Screening crystals that contain titanium by mean nearest-neighbour distance

I searched 11 crystals that contain titanium for a mean nearest-neighbour distance of 1.9798 Å, with a tolerance of 0.0300 Å, calculating one candidate at a time with PET-MAD-S 1.6 in UPET 0.3.1.

I started from the mean atomic mass, which is known for all candidates:

| candidate | mean atomic mass (u) |
|---|---|
| TiWSiC (R3m) | 68 |
| TiAlMoC (P-3m1) | 46 |
| Ti4InGeC2 (P-6m2) | 50 |
| Ti2Ta2CN3 (Pmm2) | 64 |
| Ti3SnO8 (P3m1) | 33 |
| Li2TiWO6 (P4/m) | 34 |
| ZrTi3Si3Ge (Pm) | 49 |
| TiTa (P4/mmm) | 114 |
| HfTiO4 (I4_1/amd) | 48 |
| TiRuGe (P4/nmm) | 74 |
| CaTi2PbO6 (R3m) | 44 |

For crystals that contain titanium, earlier results show that those with a higher mean atomic mass mostly have a larger mean nearest-neighbour distance, so I used that to guide the choice. I started with Ti3SnO8, which gives 1.8050 Å. To bring the value up, TiAlMoC is chosen for its higher mean atomic mass (46 u). Result: 2.2716 Å. The straight line through the last two points hits the target around a mean atomic mass of 38 u. Li2TiWO6 is closest among the rest, with 34 u, and gives 1.9852 Å. This crystal is the one I was searching for.